**Matching a set static permittivity for Si3SnO8 (C2) by varying the share of Si replaced by Ge**

Runs with r2SCAN in the unnamed code are used to determine the share of Si replaced by Ge at which Si3SnO8 (C2) has a static permittivity of 5.42, within 0.06. The settings open to calculation are limited to 0, 33.3, 66.7 and 100 %.

The initial calculation, at 100 %, returns 5.74. A value above the target from the first run, taken at an end of the range, leaves only one direction open. Next in that direction is 66.7 %, with a result of 5.39. This meets the target within the tolerance, so the search is complete after two runs.